Among 8 crystals of space group Imma, we look for one with a degree of spin polarisation near the Fermi level of 95.4 %, within 3.0 %, calculating the degree of spin polarisation near the Fermi level with PBEsol in GPAW for one candidate at a time. The following table collects the volume per atom for each candidate, as obtained in earlier calculations.

```
candidate  volume per atom (Å³)
LuVO3                      11.0
YVO3                       11.1
LaVO3                      11.8
CeFeRu                     16.2
FeCo                       11.0
CeCoRu                     15.8
LaCoO3                     11.0
AlCuRu                     12.8
```

In earlier results for crystals of space group Imma, candidates with a larger volume per atom mostly had a lower degree of spin polarisation near the Fermi level, so we let the volume per atom steer the search. The search starts with CeCoRu, which gives 30.6 %. The result falls short of the target, which points to a smaller volume per atom. We therefore take YVO3 (11.1 Å³) and obtain 99.0 %. The result exceeds the target, which points to a larger volume per atom. We therefore take LaVO3 (11.8 Å³) and obtain 95.3 %. This meets the target of 95.4 % within the tolerance, so the search ends with this crystal.